The aim of this search is the pressure that brings the lattice parameter a of Ga2B2AsN3 (Pmm2) to 3.0375 Å within 0.0010 Å. All runs use LDA in CP2K 2026.2. Runs are possible only at 0, 2, 4, 6 and 8 GPa, so the answer has to come from these settings.

I started at 0 GPa, which gives 3.0496 Å. The value so far was too high. Since pressure usually shortens the lattice parameters, I moved to 2 GPa, on the side this points to, and obtained 3.0429 Å. The linear estimate from the last two runs is about 3.6 GPa. At 4 GPa, the nearest setting I can use, the result is 3.0370 Å. This result lies within the tolerance, and I ended the search at this point.